### WS2 (R3m): finding the right pressure for a target lattice parameter a

Goal for WS2 (R3m): find the pressure at which its lattice parameter a reaches 3.1843 Å, within 0.0006 Å. We calculate this with optB88-vdW in CP2K 2026.2. The available settings are limited to 0, 0.5, 1 and 1.5 GPa, and the answer must be sought among these.

Starting point 0 GPa, result 3.1922 Å.

With the value too high and knowing that pressure usually shortens the lattice parameters, we step over to 0.5 GPa. That run gives 3.1883 Å.

Going by a linear estimate, about 1.01 GPa. The nearest setting is 1 GPa, giving 3.1845 Å.

Close enough to 3.1843 Å, so we're done.